Out of 9 crystals that contain tantalum, which one has a density of 12.0 g/cm³, to within 0.2 g/cm³? I calculated the candidates one by one with PBEsol in VASP. Here is the mean atomic mass of every candidate, which is already available.

| candidate | structure | mean atomic mass (u) |
|---|---|---|
| ScTaMn4 | P-6m2 | 74.28 |
| Ta2SiS | Amm2 | 105.51 |
| TaNbB2 | P4/mmm | 73.87 |
| Ta2Se5 | Pbam | 108.11 |
| Ti3TaCN3 | P-6m2 | 47.32 |
| Ta7Cu6 | R-3m | 126.76 |
| Ta3Nb3Ga2 | Pmm2 | 120.13 |
| TaV2SiC2 | P3m1 | 55.82 |
| HfTaNb2N4 | R-3m | 75.16 |

Among crystals that contain tantalum, the earlier results show a trend: a higher mean atomic mass mostly comes with a higher density. This tells us where to look.

I started with TaNbB2, whose density comes out as 10.3 g/cm³. Since the result is too low, I moved to a crystal with a higher mean atomic mass, namely Ta2SiS (105.51 u), which gives 10.8 g/cm³. Too low, so the next choice is Ta3Nb3Ga2, whose mean atomic mass is higher at 120.13 u. The result is 11.9 g/cm³. So this is the one, and the search ends after three runs.